# Setting the electron affinity of WMoS4 (single layer) by adjusting the biaxial strain in its plane

At which biaxial strain in its plane does the electron affinity of WMoS4 (single layer) reach 4.163 eV, within 0.020 eV? Calculations with RPBE in PySCF answer this. The crystal structures were relaxed beforehand with PBE. Runs are possible at -1.5, -0.75, 0, +0.75 and +1.5 % and at no other setting.

We start at 0 %. The result is 3.929 eV.

The value lies below the target, but from one run we cannot tell which way to move. A run at +1.5 % gives 4.171 eV.

This meets the target of 4.163 eV within the tolerance, and the search ends.